The search concerned 14 crystals of three elements. A mean nearest-neighbour distance of 2.687 Å, with a tolerance of 0.040 Å, was to be found, and the candidates were calculated one at a time at the rVV10 level with the unnamed code. For all candidates, the mean atomic mass was known beforehand. The values are given below.

| candidate | structure | mean atomic mass (u) |
|---|---|---|
| WMoTe4 | Cm | 131.7 |
| ReMoTe4 | P-6m2 | 132.1 |
| NbFeS4 | P-6m2 | 46.2 |
| MoTeO6 | Pm | 39.9 |
| MoTeSe | P-6m2 | 100.8 |
| ZrTaTe4 | P2/m | 130.4 |
| Al2Ge2Te5 | P-3m1 | 93.0 |
| CdSn5O6 | Cmm2 | 66.8 |
| ZnSnS2 | P-6m2 | 62.1 |
| H3C3S | P2_1/c | 10.2 |
| GeSnS4 | P-3m1 | 53.3 |
| Mo3TeO12 | Pm | 38.0 |
| GeSnTe2 | Pmc2_1 | 111.6 |
| TaWS4 | P-6m2 | 82.2 |

Since, for crystals of three elements, a higher mean atomic mass has mostly been accompanied by a larger mean nearest-neighbour distance in earlier results, candidates are chosen with this in view. The calculations began with Mo3TeO12, whose mean nearest-neighbour distance came out as 1.812 Å. The value falls short of the target. Accordingly, MoTeSe, whose mean atomic mass is higher at 100.8 u, was calculated next and yielded 2.670 Å. This crystal is therefore the one that was sought, and the search is ended.